At what biaxial strain in the (0001) plane would the band gap of MoSeS (P3m1) reach 0.193 eV, within 0.020 eV? Calculations with PBE+rVV10L in VASP were used to find out. All crystal structures had been relaxed beforehand using PBE+D3(BJ). Only a fixed set of settings was available for the simulations: -3, -1.5, 0, +1.5 and +3 %.

The search began at 0 %, which gave 0.508 eV. Too high, and with only one point the direction was unknown. A second run at -1.5 % gave 0.557 eV. That step went the wrong way, so the next run was at +1.5 %, on the other side. It gave 0.435 eV. The result moved toward the target without reaching it, so the search continued to +3 %, which gave 0.182 eV. That settled it. The result lay within the tolerance, and four runs had been enough. Between the runs, the precise target of 0.193 eV corresponded to roughly +2.93 %.

For reference, the runs appear below in the sequence in which they were performed.

```
strain (%)	band gap (eV)
0	0.508
-1.5	0.557
1.5	0.435
3	0.182
```